Which of these 8 crystals of three elements has a Debye temperature of 279 K, within 10 K? We find out by calculating one candidate after another with PBEsol in VASP 6.6.1.

For every candidate, the volume per atom is available from earlier calculations. They are listed below.

```
candidate	volume per atom (Å³)
KCdP (P4/nmm)	25.03
InAu2Pd (I-4m2)	17.05
Ge2SnN4 (R3m)	11.07
NaAsSe2 (R3m)	22.92
Ga2SbAs (P3m1)	25.62
VOsSb (half-Heusler)	18.15
CaNi2P2 (I4/mmm)	13.83
YClO (P4/nmm)	16.35
```

Earlier results on crystals of three elements link the two properties. Where the volume per atom is larger, the Debye temperature is mostly lower, and this guides which candidate to try.

The first crystal calculated is CaNi2P2. Result: 541 K.

Too high, so we go to a larger volume per atom: NaAsSe2 (22.92 Å³), which gives 260 K.

Below target. Next is VOsSb, with a smaller volume per atom of 18.15 Å³. Result: 283 K.

This crystal meets the condition, and the search ends here.